The task is to pick, from 9 sheets that contain zirconium, a crystal with a work function of 5.11 eV within 0.02 eV. We calculate the work function with rev-vdW-DF2 in VASP, one candidate at a time. For each candidate the mean nearest-neighbour distance is already known from earlier calculations. These values are collected below.

```
candidate	form	mean nearest-neighbour distance (Å)
Zr2TiSe6	2 layers	2.622
ZrSnSe4	2 layers	2.702
ZrHfTe2S2	2 layers	2.655
ZrTe5	2 layers	2.909
ZrTiTe4	2 layers	2.809
Zr2HfTiSe8	2 layers	2.633
Zr2TiWSe8	single layer	2.592
ZrMoTe2Se2	2 layers	2.668
Zr4Te5Se3	2 layers	2.776
```

Earlier results for sheets that contain zirconium show that those with a larger mean nearest-neighbour distance mostly have a smaller work function. This guides the choice of the next candidate.

We begin with ZrTe5, which gives 4.62 eV.

The result is too low. Following the rule of thumb, we pick Zr4Te5Se3, which has a smaller mean nearest-neighbour distance of 2.776 Å, and obtain 5.10 eV.

The result agrees with 5.11 eV within the tolerance, so this is the crystal that was sought.